Which of 10 crystals that contain oxygen has a band gap of 4.3 eV, within 0.2 eV? Candidates are calculated one after another with PBE+D3(BJ) in CP2K. The mean nearest-neighbour distance of each candidate is known from earlier calculations and is listed below.

```
candidate    structure  mean nearest-neighbour distance (Å)
MgZn5O6           P3m1                               1.9921
ZnO        zinc blende                               1.9907
La2CuO4         I4/mmm                               2.2186
InAuO2            P4mm                               2.2248
BAsO4              I-4                               1.5213
GaInO3             R-3                               2.0063
CdSnO3             R-3                               2.1122
K8SeO3           Pm-3m                               2.8726
CdO          rock salt                               2.3742
Li2HIO            Pnma                               1.6888
```

Among crystals that contain oxygen, a larger mean nearest-neighbour distance has mostly been found together with a smaller band gap in earlier calculations, and the search is guided accordingly. K8SeO3 is calculated first, giving 1.6 eV. Too low. A smaller mean nearest-neighbour distance is chosen next, that of InAuO2 (2.2248 Å), which yields 0.0 eV. Contrary to the rule of thumb, InAuO2 lies further from the target, which shows that the mean nearest-neighbour distance alone does not decide. The search goes on. Since the value is too low, BAsO4 is calculated next for its smaller mean nearest-neighbour distance of 1.5213 Å. The result is 4.2 eV. With 4.2 eV, BAsO4 meets the target of 4.3 eV. In all, three runs were made.